### Locating a wanted Debye temperature among crystals of space group P3m1

The task is to find, among 9 crystals of space group P3m1, a crystal whose Debye temperature lies within 20.00 K of 733.59 K. Candidates are calculated one after the other with PET-MAD-S 1.6 in UPET 0.3.1.

The following table lists the candidates and their mean atomic masses, which are already known.

| candidate | mean atomic mass (u) |
|---|---|
| TiNb2MoN4 | 48.2 |
| AlIn2SbAs2 | 88.0 |
| Zr3HfRe8 | 161.8 |
| ZrHfTiN3 | 59.9 |
| MgHg7Se2S6 | 111.2 |
| Al5BP2N4 | 22.0 |
| NbSi2C3 | 30.9 |
| NbGaN2 | 47.7 |
| Sr3CaMg8 | 41.4 |

Since earlier results for crystals of space group P3m1 show that those with a higher mean atomic mass mostly have a lower Debye temperature, the mean atomic mass of each candidate offered a guide to where its Debye temperature would lie. For the first candidate, NbGaN2, the calculated Debye temperature is 521.19 K. With the value too low, a candidate with a lower mean atomic mass follows. Al5BP2N4, whose mean atomic mass is 22.0 u, gives 802.24 K. According to a straight line through the last two results, a mean atomic mass of about 28.3 u should meet the target. The closest of the remaining crystals is NbSi2C3, with 30.9 u, which gives 738.87 K. This matches the target of 733.59 K, so the search stops with this crystal.